## Tuning the lattice parameter c of YAl2 (cubic Laves) by share of Y replaced by La

The task is to locate the share of Y replaced by La at which YAl2 (cubic Laves) reaches a lattice parameter c of 7.80 Å, with a tolerance of 0.01 Å. Calculations were done with PET-OMAD-S in UPET. Only the following settings can be checked: 0, 25, 50, 75 and 100 %.

First, at 50 %: 7.92 Å.

A second point is needed to find the direction, as the value is too high. At 0 % it is 7.80 Å. Since this is within tolerance, the search ends after two runs.